# Finding the biaxial strain in the (001) plane that gives LaCo2B2 (I4/mmm) a chosen density

The question here is at which biaxial strain in the (001) plane the density of LaCo2B2 (I4/mmm) reaches 7.017 g/cm³, within 0.010 g/cm³. We answer it with calculations using r2SCAN in VASP. Keep in mind that runs exist for -0.8, 0, +0.8 and +1.6 % only.

The first run, at +1.6 %, gives 6.887 g/cm³.

The value so far is too low. Since stretching a crystal usually lowers its density, the next run moves to 0 %, which gives 7.023 g/cm³.

This is within the tolerance, so the search stops here.